Out of 11 crystals that contain arsenic, I looked for one with a density of 5.17 g/cm³, within 0.06 g/cm³. Each candidate was calculated in turn using r2SCAN+D3(BJ) in VASP.

For each candidate, the known mean atomic mass is shown in the table below.

```
candidate	structure	mean atomic mass (u)
As2TeS2	I4_1md	68.3
AsPO4	Pnma	28.3
AlGa2InAs4	R3m	72.6
Al3InSb2As2	Amm2	73.6
AsS	wurtzite	53.5
As2Se3	Pnma	77.4
WAsI	Pm	128.6
GeAs	C2/m	73.8
GaIn2As2P	I-4m2	80.0
GaB3As2N2	Imm2	35.0
As2SeS2	I4_1md	58.6
```

The choice of candidates was guided by earlier results for crystals that contain arsenic, in which a higher mean atomic mass is mostly accompanied by a higher density. For the first candidate, Al3InSb2As2, the density is 4.53 g/cm³. Since the result is too low, I moved to GaIn2As2P, whose mean atomic mass is higher at 80.0 u, and this gives 5.26 g/cm³. Based on a straight line through the last two results, the mean atomic mass needed is about 79.2 u. The closest remaining candidate is As2Se3 (77.4 u), giving 5.20 g/cm³. This is within the tolerance, so this crystal is the one that was being looked for.